For Al3NiRu (I4mm), the biaxial strain in the (110) plane giving a strain normal to the plane of −0.97 % within 0.20 % is located by calculations with SevenNet-l3i5 in SevenNet 0.13.0. Runs can be performed at -2, -1, +1 and +2 %, and at no other setting.

Starting at +2 %, the calculation returns −1.82 %. It is known that a crystal that is stretched in a plane usually gets thinner across it. As the value was too low, the search moved to +1 %, and the result was −0.94 %. This meets the target within the tolerance. In total, two runs were needed. By interpolation between the runs, the value −0.97 % corresponds to about +1.03 %.